Sr2TiNbO6 (P4/mmm): finding the pressure that gives a target mean nearest-neighbour distance

This study searches for the pressure that brings the mean nearest-neighbour distance of Sr2TiNbO6 (P4/mmm) to 2.0919 Å, to within 0.0030 Å, using PBEsol calculations in the unnamed plane-wave code. Runs can be performed at 0, 4, 8 and 16 GPa, and at no settings in between.

A first calculation at 16 GPa returns 2.0686 Å.

At this point the result is too low. It is known that pressure usually brings the atoms closer together. This points the search toward 8 GPa, where the value is 2.0924 Å.

Since this falls within the tolerance, the search is finished.

If one interpolates between the runs, 2.0919 Å is obtained exactly at approximately 8.17 GPa.